A target formation energy sought within crystals of space group P-6m2

Which of 10 crystals of space group P-6m2 has a formation energy of -0.7555 eV/atom, to within 0.0900 eV/atom? Candidates are calculated one after another with PBEsol in Quantum ESPRESSO.

The table below shows the mean nearest-neighbour distance of each candidate, as obtained in earlier calculations.

\begin{tabular}{lr}
\hline
candidate & mean nearest-neighbour distance (Å) \\
\hline
Ta2MoCN2 & 2.187 \\
Zn4CuAs3 & 2.583 \\
Zr2TiNb3 & 2.773 \\
TiCo6Si5Ge & 2.344 \\
KLaF4 & 2.395 \\
Ti2SiC & 2.279 \\
Li2ZrMoO4 & 2.061 \\
Zn2PH & 2.284 \\
MgNi4Si2Pb & 2.410 \\
Ti4AlCoN2 & 2.212 \\
\hline
\end{tabular}

Among crystals of space group P-6m2, earlier results indicate that a larger mean nearest-neighbour distance mostly goes with a higher formation energy. The choice of candidates follows this trend.

The first candidate is Li2ZrMoO4, whose formation energy comes out as -2.2176 eV/atom. This lies below the target. With its larger mean nearest-neighbour distance of 2.344 Å, TiCo6Si5Ge is calculated next and gives -0.5821 eV/atom. Linear estimation from the two latest results points to a mean nearest-neighbour distance near 2.314 Å. The remaining candidate closest to this is Zn2PH (2.284 Å), for which the result is 0.1406 eV/atom. The result for Zn2PH moved away from the target, contrary to the rule of thumb, which shows that the mean nearest-neighbour distance alone does not decide the outcome. The search continues. With the value too high, Ta2MoCN2 is chosen next for its smaller mean nearest-neighbour distance of 2.187 Å. The calculation returns -0.7999 eV/atom. This crystal therefore meets the target of -0.7555 eV/atom within the tolerance and is the one sought.